**Strain along [010] under uniaxial stress as a handle on the volume per atom of Ga2O3 (C2/m)**

Task: find the strain along [010] under uniaxial stress at which the volume per atom of Ga2O3 (C2/m) reaches 11.23 Å³, within 0.01 Å³. Each trial is a GFN1-xTB calculation in tblite. Runs can only be set up at the following settings: 0, +1, +2 and +3 %.

The search begins at 0 %, which gives 11.18 Å³. So far the result is too low, and it is known that stretching a crystal usually gives it more volume. The search therefore continues with +2 % and obtains 11.28 Å³. From a linear estimate based on the last two runs, the target lies near +1.0 %. The closest setting we can use is +1 %, giving 11.23 Å³. The target of 11.23 Å³ is now met within the tolerance, and the search is complete.

Below, each run appears in the order it was made.

```
strain (%)  volume per atom (Å³)
0                          11.18
2                          11.28
1                          11.23
```